The density of states near the Fermi level of films with (11-20) faces that contain molybdenum: a screening study

The search covers 13 films with (11-20) faces that contain molybdenum, with a target density of states near the Fermi level of 1.21 states/eV per atom and a tolerance of 0.03 states/eV per atom. The density of states near the Fermi level of one candidate at a time is calculated with PBE in VASP.

For each candidate, the mean nearest-neighbour distance from previous calculations is given in the table below.

```
candidate,crystal structure,film,mean nearest-neighbour distance (Å)
MoSiC2(11-20),R3m,9.3 Å,1.90
MoN(11-20),WC type,7.2 Å,2.12
WMoSb2(11-20),P-6m2,7.1 Å,2.54
Mo3P2C(11-20),–,"10 Å, C at the surface",2.28
HfMoCN(11-20),P3m1,7.5 Å,2.11
Mo3SbP2(11-20),–,"10 Å, Sb at the surface",2.49
RuMo(11-20),WC type,5.5 Å,2.59
VMoN2(11-20),P-6m2,8.5 Å,2.04
TaNbMo3(11-20),R3m,4.5 Å,2.58
MoC(11-20),WC type,8.8 Å,2.13
Mo2N(11-20),R-3m,5.8 Å,2.01
V3Mo2B10(11-20),–,"8 Å, Mo at the surface",1.89
NbMoN2(11-20),P6_3/mmc,7.2 Å,2.11
```

The choice of candidates follows a trend seen in earlier results for films with (11-20) faces that contain molybdenum, where a larger mean nearest-neighbour distance mostly goes with a higher density of states near the Fermi level.

1. The calculation for WMoSb2(11-20), chosen first, gives a density of states near the Fermi level of 0.71 states/eV per atom.
2. This is below the target, so the next candidate has a larger mean nearest-neighbour distance: RuMo(11-20), with a mean nearest-neighbour distance of 2.59 Å. It gives 1.19 states/eV per atom.

The search ends here, since this crystal meets the target within the tolerance.